## The mean nearest-neighbour distance across crystals that contain oxygen and the search for a match

Our target is a mean nearest-neighbour distance of 2.121 Å, within 0.020 Å, among 10 crystals that contain oxygen. Candidates are calculated one at a time with LDA in Quantum ESPRESSO. For guidance we list the known mean atomic mass of each candidate:

| candidate | structure | mean atomic mass (u) |
|---|---|---|
| SnSiO4 | I4_1md | 35.13 |
| Ba2SrTi3O9 | P-3m1 | 43.32 |
| Ag2O | antifluorite | 77.25 |
| RhO2 | rutile | 44.97 |
| Mg2TiO4 | P4_122 | 22.92 |
| TaSn2BiO6 | Fm-3m | 72.33 |
| CaWO4 | I4_1/a | 47.99 |
| Al2O3 | C2/m | 20.39 |
| LiGaO2 | Pna2_1 | 27.17 |
| SrPt2O6 | P-31m | 63.75 |

Among crystals that contain oxygen, a higher mean atomic mass has mostly gone together with a larger mean nearest-neighbour distance in earlier results. This trend guides which candidate we try next.

1. First in line is Mg2TiO4. Its mean nearest-neighbour distance is 1.934 Å.
2. The result falls short of the target, which points to a higher mean atomic mass. We therefore take Ba2SrTi3O9 (43.32 u) and obtain 2.118 Å.

The result falls within the tolerance, so this is the crystal the search was after.